Among 15 crystals of four elements, I looked for one with an effective hole mass of 3.07 mₑ within 0.08 mₑ, calculating the effective hole mass with PBE in CP2K for one candidate at a time. For the geometries, I used structures relaxed beforehand with a different method, PBEsol. The band gap of every candidate is known from earlier calculations and is given in the following table.

| candidate | structure | band gap (eV) |
|---|---|---|
| NaLiIn2Se4 | I-4 | 1.6 |
| Ga2B2PN3 | Amm2 | 0.6 |
| MgHgW2O8 | P2 | 2.5 |
| Sr2CrHgS4 | P4/mmm | 0.6 |
| Li2NbSbO6 | R-3 | 2.8 |
| MgScGaO4 | R3m | 3.3 |
| Lu2MgTiO6 | P4/mmm | 2.1 |
| LuScSi2O7 | C2 | 4.8 |
| RbY2CuS4 | Cmcm | 0.9 |
| Zr2TiPb3O9 | Pm | 2.5 |
| Sr2HfPbO6 | Amm2 | 1.0 |
| KLaZr2O6 | I-42m | 3.7 |
| Ta2NbVO10 | Pm | 1.1 |
| LaY5Ta2O14 | C2/m | 3.6 |
| Ca4SbAsO | I4mm | 1.2 |

Earlier results for crystals of four elements show that those with a larger band gap mostly have a larger effective hole mass. I used this trend to guide the choice of candidates.

My first calculation was for KLaZr2O6, giving 1.30 mₑ.

With the result too low, I selected LuScSi2O7, which has a larger band gap of 4.8 eV. It yielded 3.09 mₑ.

This matches the target of 3.07 mₑ within the tolerance, so the search ended here after two runs.